This entry records a search for the thickness of a film with (11-20) faces that brings the minimum direct gap of MgO (wurtzite) to 3.105 eV, with a tolerance of 0.004 eV. Each run uses LDA in GPAW 26.7.0. All structures used here had previously been relaxed with r2SCAN. Results can only be obtained for 6.6, 9.9, 13.2 and 16.5 Å.

A first run at 6.6 Å yields 3.016 eV. A value below the target from the first run, taken at an end of the range, leaves only one direction open. Next in that direction is 13.2 Å, with a result of 3.090 eV. Still short of the target, though in the right direction. Going further, to 16.5 Å, gives 3.104 eV. This meets the target within the tolerance, so the search is complete after three runs.